We searched 13 crystals of three elements for a band gap of 4.90 eV (within 0.20 eV). The band gap of each candidate was computed in turn with HSE06+D3 in VASP.

Each candidate's volume per atom is already available from earlier calculations, and we list these values here.

| candidate | volume per atom (Å³) |
|---|---|
| Bi3SbS8 (Cm) | 24.1 |
| ScNbF8 (Amm2) | 12.1 |
| H12C11S (P-1) | 9.4 |
| CaCl2O4 (Ccce) | 15.0 |
| Ca2Al2Se5 (P-3m1) | 26.0 |
| AsNF2 (Cmc2_1) | 15.6 |
| SiH3F (P2_1/c) | 13.6 |
| Al2Si4O11 (P-1) | 13.1 |
| InGeTe3 (R-3) | 32.1 |
| In2TeSe (P3m1) | 33.3 |
| ZrTiS6 (Pm) | 19.8 |
| H4SeC7 (Pbca) | 11.9 |
| AgCN (P6mm) | 20.1 |

In earlier results for crystals of three elements, candidates with a larger volume per atom mostly had a smaller band gap, so we let the volume per atom steer the search. Calculating Al2Si4O11 first, we find a band gap of 6.15 eV. Being above the target, this calls for a candidate with a larger volume per atom. AsNF2, at 15.6 Å³, gives 4.98 eV. The result falls within the tolerance, so this is the crystal the search was after.